Among 11 crystals of space group P4/mmm, which one has an elastic constant C12 of 155.61 GPa, within 5.00 GPa? I find out with SevenNet-0 calculations in SevenNet, one crystal at a time.

Before starting, I list the formation energy of the candidates, which earlier calculations have already provided.

| candidate | formation energy (eV/atom) |
|---|---|
| Sc2GaInN4 | -0.931 |
| CuRu | 0.292 |
| LiGe2BiO6 | -1.470 |
| TaCo2Rh | -0.316 |
| Al2RhRu | -0.930 |
| KHf2BiO6 | -2.667 |
| NiMo | -0.062 |
| Rb2Sn2O5 | -1.496 |
| NdY2ClO4 | -3.233 |
| CaCuS2 | -0.964 |
| Nb4WMo5 | -0.178 |

Among crystals of space group P4/mmm, earlier results show that a higher formation energy mostly comes with a higher elastic constant C12. So I use the formation energy to decide which candidate to try.

For TaCo2Rh, the first candidate, I get an elastic constant C12 of 203.81 GPa.

Too high. The next candidate should have a lower formation energy, so I pick CaCuS2 (-0.964 eV/atom), which gives 74.47 GPa.

I draw a straight line through the last two points and read off a formation energy of about -0.557 eV/atom. Among those left, Al2RhRu (-0.930 eV/atom) is nearest, and I get 158.39 GPa.

This is the crystal I was after, which ends the search.